Which pressure brings the density of VCl3 (R-3) to its target value

For VCl3 (R-3) we set out to find the pressure at which its density reaches 3.235 g/cm³, within 0.030 g/cm³, by calculation with PBE+D3(BJ) in GPAW. The calculations could only be carried out at 0, 2, 4 and 6 GPa, so the answer has to be read from these settings.

A first run at 4 GPa yielded 3.383 g/cm³. Since pressure raises the density, and the value found so far was too high, the search shifted to 2 GPa, where the result was 3.223 g/cm³. This lies within the tolerance, so the search ended here after two runs. Interpolating between the runs, we estimate that exactly 3.235 g/cm³ would be reached at about 2.15 GPa.